### Which of the films that contain silver has the wanted net spin moment per atom

I looked for a net spin moment per atom of 0.875 μB, within 0.030 μB, among 11 films that contain silver. Each candidate was calculated in turn, using PBE in the unnamed plane-wave code.

The table lists the mean nearest-neighbour distance of every candidate. These values come from earlier calculations.

```
candidate           crystal structure                     film  mean nearest-neighbour distance (Å)
Ti3Ag2PdGe3(10-10)                  –  12 Å, Pd at the surface                               2.5652
TiAgGe(10-10)                       –  12 Å, Ag at the surface                               2.6086
Ti3TlAg2Ge3(10-10)                  –  12 Å, Tl at the surface                               2.6447
CeZnAgAs2(11-20)                 P3m1                    6.5 Å                               2.6191
GaCoAgO3(100)                  Pmn2_1                    4.0 Å                               1.9559
CoAg(11-20)                         –   8 Å, Ag at the surface                               2.5071
Ti3ZnAg2Ge3(10-10)                  –  12 Å, Zn at the surface                               2.6371
Co2CuAg(110)                     P4mm                    3.8 Å                               2.4291
Co3Ag2Ru(11-20)                     –   8 Å, Ru at the surface                               2.5093
CrAgTe2(11-20)                    R3m                    8.2 Å                               2.6821
Co3Ag2Pd(11-20)                     –   8 Å, Pd at the surface                               2.5100
```

Among films that contain silver, a larger mean nearest-neighbour distance mostly goes with a smaller net spin moment per atom. That guides the choice here.

Ti3ZnAg2Ge3(10-10) came first, with a result of 0.084 μB. Too low. Next was Co2CuAg(110), with a smaller mean nearest-neighbour distance of 2.4291 Å. The result was 0.954 μB. A straight line through the two latest results hits the target at a mean nearest-neighbour distance of about 2.4480 Å. The best match left is CoAg(11-20), at 2.5071 Å, and it gave 0.879 μB. This one fits, so I stopped here.